For GaP (zinc blende), the share of Ga replaced by Mg is sought at which the maximum gap near the Fermi level equals 1.15 eV to within 0.02 eV. The runs are done with PBE in the unnamed plane-wave code. The available settings are limited to 0, 6.25, 12.5 and 25 %.

At 0 %, the first result is 1.58 eV. With the extreme setting, the first result was too high. The search therefore continued on the one remaining side with 6.25 %, which gave 1.51 eV. Since the target was not yet reached, the search goes further to 12.5 %, which gives 1.28 eV. The last step went the right way but not far enough, so the next run is at 25 %. It gives 1.15 eV. This lies within the tolerance of the target, so the search ends.